To find the pressure at which ZrAl2PbO6 (P4/mmm) has a band gap of 1.69 eV (within 0.01 eV), calculations were run with PBEsol using VASP. Calculations exist at 0, 4, 8, 12 and 16 GPa. Settings in between were not run.

At 0 GPa, the first calculation gives 1.83 eV. The search started at one end of the available settings. That first value is too high, so the remaining candidates all lie on one side, and 8 GPa comes next. Its result is 1.76 eV. The last two runs define a straight line that meets the target at about 16.0 GPa. The nearest setting available is 16 GPa, where the calculation gives 1.69 eV. This meets the target of 1.69 eV within the tolerance. The search took three runs in total.